At which pressure does the density of Cd3Te2Se (Imm2) come to 6.03 g/cm³, within a tolerance of 0.05 g/cm³? Calculations with PET-MAD-S 1.6, carried out in UPET 0.3.1, are used to answer this. Runs were possible at 0, 2, 4 and 8 GPa only, and the discussion below is confined to these settings.

Beginning at 0 GPa, the first run returns 5.63 g/cm³.

At 2 GPa, the calculation gives 5.88 g/cm³. This setting was selected because the preceding value was too low and because pressure raises the density.

The straight line defined by the last two results crosses the target at roughly 3.2 GPa. The run at 4 GPa, the nearest setting, gives 6.11 g/cm³.

The search ends without a setting that meets the tolerance. The settings 2 GPa and 4 GPa are adjacent, and their results enclose the target of 6.03 g/cm³, but both lie outside the permitted deviation. The closest result is that of 4 GPa, namely 6.11 g/cm³. Interpolating linearly between the two gives an estimate of about 3.3 GPa.